Ga3InCu4O8 (C2/m): setting the minimum direct gap by biaxial strain in the (001) plane

Using the unnamed code with LDA, we look for the biaxial strain in the (001) plane at which the minimum direct gap of Ga3InCu4O8 (C2/m) comes to 1.04 eV, to within 0.01 eV. At settings other than -1.6, -0.8, 0, +0.8 and +1.6 %, no runs can be done.

First run: +1.6 %, giving 0.83 eV.

A first run at the outermost setting fell short, giving a value that was too low. Settings on the opposite side are all that remain. At +0.8 %, the result is 0.91 eV.

Following a straight line through the last two runs leads to about -0.50 %. At -0.8 %, nearest to that, the result is 1.04 eV.

The target of 1.04 eV is met within the tolerance, and the search is complete after three runs.

Below, the runs appear in the sequence in which they were carried out.

```
strain (%)  minimum direct gap (eV)
1.6                            0.83
0.8                            0.91
-0.8                           1.04
```